Among 13 crystals that contain nitrogen, we searched for one with a longitudinal speed of sound of 7.82 km/s to within 0.20 km/s. Each candidate was calculated in turn with PET-OMat-S as implemented in UPET.

Earlier calculations provide the volume per atom for every candidate. These values are given in the following table.

```
candidate   structure  volume per atom (Å³)
NbCrN2          Fd-3m                   9.9
YSc2N3           Immm                  12.6
ZrHfN2           C2/m                  11.9
HfTiCrN3         I4mm                  10.2
V3Al3N8           P-6                  12.6
Ti4CN3         P4/mmm                   9.8
HfMoN2           P312                  11.0
Ti2TaN3           R32                  10.2
HfTi3Nb2N6     P4/mmm                  10.5
B2PN              R3m                   8.8
As3N5            Imm2                  11.8
ZrWN2            Imm2                  11.2
BN           wurtzite                   6.0
```

The search is guided by a trend seen in earlier results for crystals that contain nitrogen. In these, a larger volume per atom is mostly accompanied by a lower longitudinal speed of sound.

1. We started with ZrWN2, which gave 7.00 km/s.
2. The last result fell short of the target. We therefore moved to a smaller volume per atom and calculated HfMoN2 (11.0 Å³), obtaining 6.54 km/s.
3. The value for HfMoN2 moved away from the target, which the rule of thumb did not predict. Other factors besides the volume per atom are involved. Since the value was below the target, we chose a crystal with a smaller volume per atom. The choice was HfTiCrN3, at 10.2 Å³, which gave 6.89 km/s.
4. The last two results define a straight line that reaches the target at a volume per atom of about 8.1 Å³. The nearest remaining candidate, B2PN with 8.8 Å³, gave 12.18 km/s.
5. From the last two results, a linear estimate puts the target at a volume per atom of roughly 10.0 Å³. Among those left, NbCrN2 is nearest with 9.9 Å³. It yielded 7.84 km/s.

It is therefore the crystal that was looked for. The search required five runs.